The strain along [0001] under uniaxial stress at which the transverse strain of Mo2TeS3 (P3m1) reaches 0.09 %, within 0.01 %, was determined from PBE+D3(BJ) calculations performed with VASP 6.6.1. The available settings are restricted to -1.5, -0.75, +0.75 and +1.5 %.

The search was started at +0.75 %, where −0.04 % was found. The value obtained so far was too low. Since a crystal that is stretched in one direction usually shrinks across it, the search moved to −0.75 %, which gave 0.04 %. Linear estimation from the last two runs gives approximately −1.69 %. The calculation was therefore performed at −1.5 %, the nearest setting available, and gave 0.09 %. This is within the tolerance, and the search was therefore ended.